For Si (diamond), we searched for the share of Si replaced by C yielding a mean nearest-neighbour distance of 1.70 Å within 0.02 Å, with each run calculated at the revPBE level in ABINIT 10.8.3. Runs can be carried out only at 0, 37.5, 62.5, 75 and 100 %, with no intermediate settings.

Starting at 0 %, we obtain 2.38 Å. With the first run placed at one end of the range of settings and its result too high, all remaining candidates lie on a single side. Among them, 37.5 % comes next, and it gives 2.00 Å.

From a straight line through the last two points, the target should lie at roughly 67 %. The run at 62.5 %, the nearest setting available, yields 1.75 Å. Moving in the same direction to 75 %, since the last step had not gone far enough, we find 1.70 Å. Since this is within the tolerance, the search is complete after four runs.